# Adjustment of the volume per atom of InGaZnO4 (R3m) through the biaxial strain in the (0001) plane

The question addressed here is which biaxial strain in the (0001) plane yields a volume per atom of 11.744 Å³ for InGaZnO4 (R3m), within 0.020 Å³. It is answered by PET-MAD-S 1.6 calculations in UPET. The settings accessible to the calculations are restricted to -1, 0, +1 and +2 %.

The search is started at 0 %, which yields 11.634 Å³. The last value was found to be too low. This points to the side of +2 %, because stretching a crystal usually gives it more volume, and a value of 11.872 Å³ was obtained with that setting. A linear estimate from the last two runs places the target at about +0.9 %. The calculation is therefore performed at +1 %, the closest available setting, and yields 11.754 Å³. Since the deviation from 11.744 Å³ is within the tolerance, this setting was accepted and the search was terminated after three runs.

All runs described above are listed in the following table in the order in which they were performed.

| strain (%) | volume per atom (Å³) |
|---|---|
| 0 | 11.634 |
| 2 | 11.872 |
| 1 | 11.754 |